# Screening crystals of space group Pmm2 that contain zinc for a target value of volume per atom

Among 8 crystals of space group Pmm2 that contain zinc, we look for one whose volume per atom comes to 19.763 Å³ within 0.200 Å³, calculating the volume per atom with vdW-DF-cx in SIESTA for one candidate after another. For guidance we have the mean atomic mass of each candidate, which is known in advance and given in the following table.

| candidate | mean atomic mass (u) |
|---|---|
| Ca3ZnO4 | 31.2 |
| Zn4TeSe2S | 72.4 |
| Nb3Zn | 86.0 |
| Hf3Zn | 150.2 |
| Zn3In2Ni3 | 75.2 |
| V3Zn | 54.6 |
| Ta3Zn | 152.1 |
| TiZnCl2O2 | 36.0 |

The candidates are chosen with a rule drawn from earlier results for crystals of space group Pmm2 that contain zinc, in which those with a higher mean atomic mass have mostly shown a larger volume per atom.

A first calculation, for TiZnCl2O2, gives 16.816 Å³. As the last result is too low, we move to Zn3In2Ni3, whose mean atomic mass is higher at 75.2 u, and obtain 14.330 Å³. The result for Zn3In2Ni3 departs from the target, against the rule of thumb, which makes clear that the mean atomic mass is not all that counts. The search proceeds nonetheless. Since the result falls short of the target, we turn to a higher mean atomic mass and take Hf3Zn, with 150.2 u, which gives 19.730 Å³. With this value inside the tolerance, the crystal in question has been found.